Take PbTe (rock salt). We change its pressure until the density is 8.784 g/cm³, within 0.030 g/cm³. The calculations are LDA, done in CP2K. Nothing between the listed points is computed. The available settings are 0, 1, 2 and 3 GPa.

First try: 0 GPa. That gives 8.674 g/cm³. Right now we are too low. From physics, pressure raises the density. So the next run should use 2 GPa. That run gives 9.004 g/cm³. The last two runs define a straight line. That line reaches the target around 0.7 GPa. So we go to 1 GPa, which gives 8.845 g/cm³. The target 8.784 g/cm³ lies between the results for 0 GPa and 1 GPa. These two are neighbours among the settings. Neither result is within the tolerance. The closest is 1 GPa, with 8.845 g/cm³. A straight line between the two results reaches the target at about 0.6 GPa.

This table puts every run from the text in one place. It keeps the order in which they ran.

| pressure (GPa) | density (g/cm³) |
|---|---|
| 0 | 8.674 |
| 2 | 9.004 |
| 1 | 8.845 |